# Tuning the minimum direct gap of BP (zinc blende) by isotropic strain

The aim is to find the isotropic strain at which BP (zinc blende) has a minimum direct gap of 3.51 eV, to within 0.01 eV. Calculations were carried out with PBEsol in the unnamed plane-wave code. The setting may take the values -3, -2.5, -2, -1.5, -1, 0, +0.5, +1, +1.5, +2, +2.5 and +3 % and no others.

At 0 %, the initial calculation yields 3.38 eV. The result lies too low, and one run alone does not indicate the direction of change. A second calculation at −1 % yields 3.43 eV.

A linear estimate from the last two results places the target near −2.60 %, so the next run is made at −2.5 %, yielding 3.51 eV. This result is close enough to the target, within the stated tolerance, and the search ends at this point.